Which of 14 crystals that contain rubidium has a band gap of 2.9 eV, within 0.2 eV? We calculate the band gap for one candidate at a time with PBE0@PBE in GPAW 26.7.0. Before these calculations, each structure was relaxed with PBEsol.

The mean atomic mass of every candidate is known in advance. It is listed below.

| candidate | structure | mean atomic mass (u) |
|---|---|---|
| CsRbPdC2 | P3m1 | 69.76 |
| Rb2AgPO4 | P2_1/m | 46.72 |
| Rb4GeS4 | P-43m | 60.30 |
| RbSrInP2 | P-4m2 | 69.97 |
| RbLiS | P4/nmm | 41.49 |
| Rb2BrCl | P4/mmm | 71.57 |
| RbBe2BO3F2 | R32 | 22.26 |
| CsRbSnF6 | P3m1 | 50.12 |
| Rb3KI4 | Pm-3m | 100.39 |
| RbLuAsI | R3m | 115.56 |
| CsRbPbCl6 | F-43m | 70.92 |
| RbNbO3 | Amm2 | 45.27 |
| RbMgF3 | P6_3/mmc | 33.35 |
| RbBrF6 | R-3 | 34.92 |

Earlier results for crystals that contain rubidium link the two properties: a higher mean atomic mass usually means a smaller band gap. We use this to choose. RbSrInP2 is tried first. Its band gap is 1.8 eV. Since the value is too low, the next candidate has a lower mean atomic mass. That is Rb4GeS4, with 60.30 u. Its result is 4.1 eV. A straight line through the last two results puts the target at a mean atomic mass of about 65.35 u. The closest remaining candidate is CsRbPdC2, at 69.76 u. It gives 3.4 eV. The search ends without a match. By the results so far and the search rule, the wanted crystal should have a mean atomic mass between 69.76 u and 69.97 u. No untried candidate lies in that range. The closest result was CsRbPdC2's, at 3.4 eV.